Among 11 crystals of space group P-4m2, we look for a formation energy of -0.83 eV/atom, within 0.10 eV/atom. One candidate at a time, optB88-vdW calculations in SIESTA give the formation energy.

Previous calculations supply the mean nearest-neighbour distance for all candidates. We list them here.

| candidate | mean nearest-neighbour distance (Å) |
|---|---|
| Mn3SnO | 2.228 |
| GaInP2 | 2.463 |
| NbAlO4 | 1.921 |
| NbGaO4 | 1.951 |
| Zn2SeS | 2.410 |
| Mn3SnC | 2.136 |
| Si3Sn | 2.476 |
| NbInO4 | 2.046 |
| Mn3SnN | 2.136 |
| SiGe2Sn | 2.537 |
| YNbO4 | 2.107 |

For crystals of space group P-4m2, earlier results link a larger mean nearest-neighbour distance to a higher formation energy in most cases, and we pick candidates accordingly. For SiGe2Sn, the first candidate, we get 0.07 eV/atom. The result is too high. Next comes Zn2SeS, whose mean nearest-neighbour distance is smaller at 2.410 Å, and it yields -0.83 eV/atom. This crystal meets the target of -0.83 eV/atom, so the search ends after two runs.